At which strain along [001] under uniaxial stress does the maximum zone-centre phonon frequency without LO shift of TiGa (P4/mmm) reach 237 cm⁻¹, within 1 cm⁻¹? Calculations with MACE-MPA-0 in MACE should answer this. The choice is limited to -2.4, -1.2, 0, +1.2 and +2.4 %. Settings in between can't be run.

At −1.2 %, the result is 248 cm⁻¹. That is too high. One run alone does not tell which way to go, so the next is at +1.2 %. It gives 237 cm⁻¹. Good enough. The search is finished.